Using PBE in the unnamed plane-wave code, we look for the biaxial strain in the (010) plane that brings the minimum direct gap of In8TeSeS6 (Cm) to 1.424 eV, within 0.004 eV. The set of allowed settings is limited to -1.5, -1, -0.5 and 0 %.

The first run, at −1 %, gives 1.397 eV.

This is too low, and a single run does not show which way to go. So a second run is made at −0.5 %. It gives 1.426 eV. This is within the tolerance, so the search ends after two runs.